### Searching crystals that contain zinc for a wanted band gap

Task: among 11 crystals that contain zinc, find one with a band gap of 0.53 eV, within 0.07 eV. Each candidate is calculated separately with optPBE-vdW in VASP.

From earlier calculations, the volume per atom is already known for each candidate:

| candidate | structure | volume per atom (Å³) |
|---|---|---|
| ZnInSbTe | R3m | 33.70 |
| InGaZnO4 | R3m | 12.23 |
| Zn2AlAgTe4 | I-42m | 30.88 |
| ZnAg2GeTe4 | I-4 | 31.91 |
| Zn2GaAgSe4 | I-42m | 24.98 |
| ZnCu2GeTe4 | I-4 | 28.61 |
| ZnInBiTe | R3m | 35.48 |
| Zn3Be2Se4S | I-4m2 | 20.59 |
| MgZnTe2 | P3m1 | 32.26 |
| ZnGeO3 | R-3 | 10.38 |
| Zn2AlAuTe4 | I-42m | 30.60 |

Earlier results for crystals that contain zinc show that those with a larger volume per atom mostly have a smaller band gap, and this guides the choice.

1. We start with ZnInBiTe. Its band gap comes out as 0.00 eV.
2. With the value below the target, Zn2AlAuTe4 is chosen for its smaller volume per atom of 30.60 Å³. It yields 0.51 eV.

Since the result lies within the tolerance, the search is over and this crystal is the one sought.